## Ga4SbAs3 (P-43m): strain along [110] under uniaxial stress for a specified uniaxial stress

Goal: a uniaxial stress of -2.3 GPa for Ga4SbAs3 (P-43m), within 0.3 GPa, set by strain along [110] under uniaxial stress. All runs are PBEsol calculations in VASP. Only the following settings are available for runs: -3, -1.5, +1.5 and +3 %.

Starting at -1.5 % gives -1.5 GPa. The value is too high. Since more stretching needs more tensile stress, the next run uses -3 %, which gives -3.2 GPa. Look at -3 % and -1.5 %. No other setting lies between them. The target of -2.3 GPa falls between their results. But both results miss the tolerance. So the search ends with -1.5 % as the closest, at -1.5 GPa. Drawing a straight line between the two results gives about -2.2 %.